Our goal: tune the share of As replaced by Sb until the volume per atom of GaAlAs2 (P-4m2) comes to 27.41 Å³, to within 0.30 Å³. Each run is a PET-MAD-S 1.6 calculation done in UPET. The settings we can run are 0, 25, 50, 75 and 100 %, and those are the only ones available to us.

Starting at 0 %, we get 22.88 Å³. Since the first run sat at one end of the range and its value was already too low, there is only one direction left to go. So we move to 50 %, which gives 25.86 Å³. Putting a straight line through the last two results puts the target at roughly 76 %. The closest setting is 75 %, and there we get 27.51 Å³. This is close enough to 27.41 Å³, and we can stop after three runs.